Objective: find the biaxial strain in the (0001) plane at which the mean nearest-neighbour distance of Sb (R-3m) reaches 2.9206 Å, within 0.0010 Å. Method: LDA calculations in GPAW. Runs are available only at the following settings: 0, +0.75, +1.5 and +2.25 %.

The first run, at +2.25 %, gives 2.9298 Å. Value so far: too high. Known behaviour: stretching a crystal usually moves its atoms apart. Next setting: +0.75 %, result 2.9109 Å. By a linear estimate, the target lies at about +1.52 %. Running at the nearest available setting, +1.5 %, gives 2.9203 Å. This satisfies the tolerance, so no further runs are needed. Total: three runs.